The density of ZrC (rock salt) is to be brought to 7.960 g/cm³, within 0.400 g/cm³, by varying the share of Zr replaced by Hf. Each run is a PBEsol calculation in VASP. The accessible settings are limited to 0, 33.3, 66.7 and 100 %.

The search starts at 66.7 %, which gives 10.823 g/cm³. The result exceeds the target. A second run, at 0 %, shows the direction and gives 6.727 g/cm³. A straight line through the last two runs reaches the target at about 20 %. The nearest available setting is 33.3 %, which gives 8.746 g/cm³. Neither 0 % nor 33.3 %, which are neighbours, gives a result within the tolerance of the target, although 7.960 g/cm³ lies between their results. The best is 33.3 % at 8.746 g/cm³. Interpolating linearly gives about 20 % for the target.